# Crystals that contain indium: selection by volume per atom

Among 11 crystals that contain indium, a crystal is sought whose volume per atom is 22.916 Å³, within 1.000 Å³. Each candidate is calculated in turn with PBEsol, using VASP 6.6.1.

Each candidate's mean atomic mass is known beforehand and given in the table.

```
candidate	structure	mean atomic mass (u)
MnIn2SnTe4	I-42m	114
K3InF6	Fm-3m	35
AlInSe3	Cm	76
In3BN4	P-43m	51
RbBaInP2	P-4m2	80
Al3In	Cu3Au type	49
InTlBi2	P3m1	184
ZnInB4	Pmmm	37
InBAsP	Ima2	58
InAg2Au	P-3m1	132
Al3InAs3P	Amm2	56
```

Earlier results for crystals that contain indium show that those with a higher mean atomic mass mostly have a larger volume per atom. This guides the choice of candidates. First, In3BN4 is calculated, giving 12.407 Å³. As the value is below the target, MnIn2SnTe4 is tried next, having a higher mean atomic mass (114 u). It yields 29.111 Å³. By a linear estimate from the last two results, the target corresponds to a mean atomic mass of about 91 u. The nearest remaining candidate is RbBaInP2, at 80 u. It gives 39.025 Å³. The result for RbBaInP2 moved away from the target, contrary to the rule of thumb. The mean atomic mass therefore does not decide the matter alone. The search continues. As the value is above the target, Al3InAs3P is tried next, having a lower mean atomic mass (56 u). It yields 23.479 Å³. This lies within the tolerance of the target, and the crystal is the one looked for. The search ends after four runs.